I ask which of 10 crystals of space group C2 has a volume per atom of 14.039 Å³, within 0.500 Å³, and calculate the volume per atom for one candidate at a time with PET-OMAD-S in UPET.

For every candidate I already have the mean atomic mass, as the following table shows.

| candidate | mean atomic mass (u) |
|---|---|
| Sc3Ga2InN6 | 39.4 |
| Cd2Sn2As3P | 89.7 |
| Nb2Pb3O8 | 72.0 |
| ZnHgSiSe2S2 | 73.7 |
| Ti2SiGe3 | 57.0 |
| BeAg2SiS4 | 47.6 |
| NaLiC2 | 13.5 |
| KAgSb2S4 | 64.8 |
| Si5Ge2C3 | 32.2 |
| Cu2NCl | 44.1 |

Among crystals of space group C2, a higher mean atomic mass has mostly gone with a larger volume per atom in earlier results. I let this guide which candidate to try. I start with BeAg2SiS4 and obtain 18.765 Å³. Since the result lies above the target, I choose a candidate with a lower mean atomic mass. It is Si5Ge2C3 (32.2 u), and the result is 13.768 Å³. This crystal meets the target of 14.039 Å³, so the search ends here.